### Which of the crystals that contain tin has the formation energy we want?

The task is to find, among 11 crystals that contain tin, a crystal whose formation energy is -2.0323 eV/atom within 0.0800 eV/atom. I run MACE-MPA-0 in MACE for one candidate after another.

For each candidate, the volume per atom is known from earlier work, and I collect the values in the following table.

| candidate | structure | volume per atom (Å³) |
|---|---|---|
| SiGe3Sn4N8 | P1 | 16.516 |
| ZrSnPb2O6 | Pmm2 | 14.734 |
| PdSn | Pnma | 19.936 |
| GeSn2Se3 | P-3m1 | 25.862 |
| CoAuSn8 | C222 | 24.247 |
| Si2GeSn2 | R3m | 26.346 |
| SnPbP2 | P2/m | 27.033 |
| V3Mn3Sn2 | Pm | 14.889 |
| RbSn2As3O12 | R-3 | 15.460 |
| Si3GeSn4O16 | Immm | 10.429 |
| BaCaSn2O6 | Fm-3m | 14.071 |

I choose the candidates using a trend from earlier results: among crystals that contain tin, the formation energy is mostly higher where the volume per atom is larger. I start with GeSn2Se3. The calculation gives -0.3558 eV/atom. Since the value is too high, I move to RbSn2As3O12, whose volume per atom is smaller at 15.460 Å³. The result is -1.6072 eV/atom. From a linear estimate through the last two results, I expect the target near a volume per atom of 11.926 Å³. The closest remaining candidate is Si3GeSn4O16, at 10.429 Å³. It yields -2.0702 eV/atom. This is the crystal I was after, which ends the search.